The question is which of 10 films with (11-20) faces that contain phosphorus reaches an electron affinity of 4.2 eV within 0.1 eV. Calculations with PBE+D3 in GPAW address one candidate at a time. Geometry relaxation was done separately, with PBEsol. The band gap of each candidate is known from earlier calculations:

| candidate | crystal structure | film | band gap (eV) |
|---|---|---|---|
| BeSiP2(11-20) | R3m | 7.2 Å | 0.546 |
| GaInP2(11-20) | P3m1 | 4.0 Å | 1.908 |
| In2SbP(11-20) | R3m | 8.8 Å | 0.949 |
| AlGaInP3(11-20) | P3m1 | 7.9 Å | 1.358 |
| AlGa2SbP2(11-20) | P3m1 | 4.0 Å | 1.789 |
| AlGa2P3(11-20) | P3m1 | 3.9 Å | 2.030 |
| GaInBP3(11-20) | P3m1 | 3.7 Å | 1.649 |
| GaIn2P3(11-20) | P3m1 | 4.1 Å | 1.875 |
| ZnGeAsP(11-20) | R3m | 3.9 Å | 1.176 |
| AlP(11-20) | wurtzite | 7.7 Å | 1.920 |

Among films with (11-20) faces that contain phosphorus, a larger band gap mostly goes with a smaller electron affinity, according to earlier results. The search uses this.

Candidate 1, AlP(11-20): electron affinity 3.8 eV. Below target. GaInBP3(11-20), whose band gap is smaller at 1.649 eV, gives 3.8 eV. The value is too low. ZnGeAsP(11-20), with a smaller band gap of 1.176 eV, comes next and gives 4.2 eV. This crystal is the one sought. Search complete.